The aim here is to find the biaxial strain in the (001) plane that gives ZrO2 (P4_2/nmc) a maximum zone-centre phonon frequency without LO shift of 632.52 cm⁻¹, within 1.00 cm⁻¹. All runs use PBEsol, in Quantum ESPRESSO 7.5. Values can be obtained at 0, +1.2, +2.4 and +3.6 %, but not in between.

At 0 %, the first run gives 640.60 cm⁻¹. Too high a result at the end of the range leaves only one direction open. The first run gave such a result. The next run therefore uses +1.2 %. It yields 633.05 cm⁻¹. The result is close enough to the target. The search took two runs.